This search asks which of 10 crystals of space group I-42m reaches a maximum zone-centre phonon frequency without LO shift of 358.95 cm⁻¹, within 9.00 cm⁻¹. We use SevenNet-l3i5 in SevenNet and calculate one candidate at a time. The following table gives, for each candidate, the mean nearest-neighbour distance found in earlier calculations.

| candidate | mean nearest-neighbour distance (Å) |
|---|---|
| LaYGa2O6 | 2.068 |
| Al2SnPbO6 | 2.014 |
| KLaTi2O6 | 2.104 |
| KScNb2O6 | 2.134 |
| SrSc2ZrO6 | 2.148 |
| HfCu2HgS4 | 2.383 |
| CaRu2PbO6 | 2.106 |
| SrCaSn2O6 | 2.170 |
| LuScAl2O6 | 1.940 |
| BaTiAl2O6 | 1.963 |

A useful guide here comes from earlier results for crystals of space group I-42m. In these, a larger mean nearest-neighbour distance is mostly found together with a lower maximum zone-centre phonon frequency without LO shift, and we chose candidates accordingly.

We begin the search with BaTiAl2O6 and obtain a maximum zone-centre phonon frequency without LO shift of 780.82 cm⁻¹. Since we are above the target, we look for a larger mean nearest-neighbour distance. For HfCu2HgS4 it is 2.383 Å, and the result is 364.86 cm⁻¹. That matches the target of 358.95 cm⁻¹, and so this crystal is the one sought. The search took two runs in total.